# Biaxial strain in its plane as a means of setting the minimum direct gap of ZnCdCl4 (single layer)

This page records a search for the biaxial strain in its plane that brings the minimum direct gap of ZnCdCl4 (single layer) to 3.995 eV (tolerance 0.005 eV), using PBE as implemented in GPAW 26.7.0. The available settings are limited to 0, +0.5, +1 and +2 %.

At 0 %, the initial calculation yields 4.037 eV. The value from the first run, taken at an end of the range, was too high. Since the search cannot go further in that direction, it proceeds to +1 %, where the value is 3.986 eV. The results at 0 % and +1 % lie on either side of the target. A calculation at the intermediate setting +0.5 % yields 4.013 eV. The search ends without a setting that satisfies the tolerance. The target, 3.995 eV, falls between the results for the adjacent settings +0.5 % and +1 %. Of these, +1 % comes closest, giving 3.986 eV. Interpolating linearly, the target would be reached at approximately +0.83 %.

The runs described above are listed below in the order in which they were carried out.

```
strain (%)  minimum direct gap (eV)
0                             4.037
1                             3.986
0.5                           4.013
```